The aim is to find the share of Se replaced by S at which the mean nearest-neighbour distance of CdCu2SnSe4 (I-42m) comes to 2.345 Å, within 0.005 Å, using PBEsol calculations in the unnamed code. The accessible settings are limited to 0, 25, 50, 75 and 100 %, and no intermediate values can be run.

The search starts at 0 %, which gives 2.448 Å. With the first run at the end of the available range and its result too high, all remaining candidates lie on one side. 25 % is tried next and gives 2.372 Å. The last step went the right way but not far enough, so the next run is at 50 %, further on. It gives 2.363 Å. The last two runs, joined by a straight line, put the target near 100 %. 100 % is the closest available setting and gives 2.332 Å. Next, a linear estimate through the last two runs gives about 79 %, so the run is made at 75 %, the nearest available. It gives 2.344 Å. This is within the tolerance of the target, and the search ends.